Here the target is a density of 11.897 g/cm³ for ZrHf4C2N3 (Imm2), within 0.020 g/cm³, and the quantity we vary is the biaxial strain in the (001) plane. Calculations are done with MACE-MPA-0 in MACE. Keep in mind that calculations are available only at -1, -0.5, 0, +0.5 and +1 %, so the answer has to be one of these settings.

We start at 0 % and obtain 11.985 g/cm³. So far the result is too high. Recall that stretching a crystal usually lowers its density. Following that, we try +1 % next and obtain 11.821 g/cm³. Drawing a straight line through the last two results, we expect the target at about +0.54 %. The nearest setting we can use is +0.5 %, and it gives 11.903 g/cm³. That is within the tolerance, which ends the search after three runs.

For reference, here are all the runs in the order they were carried out.

| strain (%) | density (g/cm³) |
|---|---|
| 0 | 11.985 |
| 1 | 11.821 |
| 0.5 | 11.903 |